### The ionisation energy of films that contain arsenic: a screening study

Which of 13 films that contain arsenic has an ionisation energy of 5.271 eV, within 0.030 eV? The ionisation energy is calculated with HSE06+D3(BJ) in VASP 6.6.1, one candidate at a time. The geometries used here had been relaxed with r2SCAN. Values of band gap for all candidates are available from previous calculations:

```
candidate          crystal structure    film  band gap (eV)
GaIn2SbAs2(010)                 Imm2   6.4 Å           0.78
In3Sb2As(100)                  I-4m2   6.8 Å           0.76
Ga3In2As4P(11-20)                R3m   4.1 Å           2.33
Ga2InSbAs2(11-20)               P3m1   6.4 Å           0.89
Al2InSb2As(010)                   Cm   4.4 Å           2.14
Ga4Sb3As(010)                     Cm   8.5 Å           1.30
BeSnAs2(110)                   I-42d  15.8 Å           0.96
GaIn2Sb2As(010)                 Imm2  13.3 Å           0.64
CdGeAs2(110)                   I-42d   4.2 Å           1.55
InAs(10-10)                 wurtzite   7.4 Å           1.46
BaAgAs(11-20)               P6_3/mmc   4.6 Å           1.33
CdSnAs2(110)                   I-42d   8.7 Å           1.25
Ga3Sb2As(010)                   Imm2  19.0 Å           0.98
```

In earlier results for films that contain arsenic, the ionisation energy is mostly higher when the band gap is larger. This relation is used to select the next candidate. The calculation for Ga3Sb2As(010), chosen first, gives an ionisation energy of 4.918 eV. The result is too low. The next candidate, BaAgAs(11-20), has a larger band gap (1.33 eV) and gives 3.714 eV. With BaAgAs(11-20), the result moved away from the target instead of toward it. The band gap evidently does not account for everything, and the search continues. Since the value falls short of the target, a crystal with a larger band gap is chosen next. This is Ga3In2As4P(11-20), at 2.33 eV, which gives 5.678 eV. Linear estimation from the last two results places the target near a band gap of 2.12 eV. The closest remaining candidate is Al2InSb2As(010), at 2.14 eV, which gives 5.600 eV. This is above the target, so the next candidate has a smaller band gap: CdGeAs2(110), with a band gap of 1.55 eV. It gives 5.712 eV. The result for CdGeAs2(110) moved away from the target, contrary to the working rule, so the band gap does not determine the outcome alone. The search continues. Since the value exceeds the target, a crystal with a smaller band gap is chosen next. This is InAs(10-10), at 1.46 eV, which gives 5.277 eV. This lies inside the tolerance, which identifies this crystal as the one sought.